Selecting from crystals of space group I4/mmm by Debye temperature

The question is which of 13 crystals of space group I4/mmm has a Debye temperature of 370.57 K within 10.00 K. To answer it, we calculate the Debye temperature with PET-OMat-S in UPET, taking the candidates one by one.

Earlier calculations provide the mean nearest-neighbour distance for each of the candidates, and we collect these values in the table that follows.

```json
[
  {"candidate": "TiMo8", "mean nearest-neighbour distance (Å)": 2.72},
  {"candidate": "Fe2Ni", "mean nearest-neighbour distance (Å)": 2.48},
  {"candidate": "MnNi2Cu2", "mean nearest-neighbour distance (Å)": 2.50},
  {"candidate": "Ti2Nb3N5", "mean nearest-neighbour distance (Å)": 2.15},
  {"candidate": "Hf2CrN3", "mean nearest-neighbour distance (Å)": 2.14},
  {"candidate": "Hf2Pd", "mean nearest-neighbour distance (Å)": 2.89},
  {"candidate": "Cu4Ag3", "mean nearest-neighbour distance (Å)": 2.61},
  {"candidate": "InSn3", "mean nearest-neighbour distance (Å)": 3.33},
  {"candidate": "Co3Pt2Si10", "mean nearest-neighbour distance (Å)": 2.35},
  {"candidate": "ZrFe2Ge2", "mean nearest-neighbour distance (Å)": 2.45},
  {"candidate": "FeCo4Ni4", "mean nearest-neighbour distance (Å)": 2.48},
  {"candidate": "Ba2ZrTe4", "mean nearest-neighbour distance (Å)": 3.02},
  {"candidate": "MnFe3Pt4", "mean nearest-neighbour distance (Å)": 2.70}
]
```

For crystals of space group I4/mmm, earlier results suggest that the mean nearest-neighbour distance and the Debye temperature tend to move in opposite directions: a larger mean nearest-neighbour distance mostly comes with a lower Debye temperature. This helps us choose among the candidates.

Our first choice is Cu4Ag3, for which we obtain 233.79 K. Since the value is too low, the search turns to a smaller mean nearest-neighbour distance, choosing Co3Pt2Si10 (2.35 Å). It gives 375.73 K. Since this is within the tolerance of the target, this crystal is the one we were looking for.